## Crystals that contain potassium screened for a given minimum direct gap

The question is which of 12 crystals that contain potassium has a minimum direct gap of 8.1 eV, within 0.3 eV. The minimum direct gap is calculated for one candidate at a time with G0W0@PBE in VASP 6.6.1. The calculations were done on structures that had previously been relaxed with PBEsol. The table below gives the known mean atomic mass of every candidate.

| candidate | structure | mean atomic mass (u) |
|---|---|---|
| K3BrCl2 | P-3m1 | 44.68 |
| K4HgP2 | R-3m | 59.85 |
| KCaCO3F | P-6m2 | 22.60 |
| K2AgCl3 | P-3m1 | 48.74 |
| KCl | CsCl type | 37.27 |
| K2PtC2 | P-3m1 | 59.46 |
| CsKMgSe2 | P-4m2 | 70.85 |
| CsK2Sb | Heusler | 83.22 |
| K3Bi | Fm-3m | 81.57 |
| K3As | P6_3/mmc | 48.05 |
| KH | rock salt | 20.05 |
| K2SiF6 | Fm-3m | 24.47 |

Earlier results for crystals that contain potassium show that those with a higher mean atomic mass mostly have a smaller minimum direct gap. This was used to guide the choice of candidates.

The first candidate is K3Bi, for which 0.8 eV is obtained. Too low a value is found, so the search moves to a lower mean atomic mass. For K3BrCl2, with 44.68 u, 7.4 eV is obtained. The linear estimate from the last two results is a mean atomic mass of about 40.77 u. The remaining candidate nearest to that is KCl, at 37.27 u, and it gave 8.1 eV. This crystal matches the target of 8.1 eV within the tolerance and is taken as the result of the search.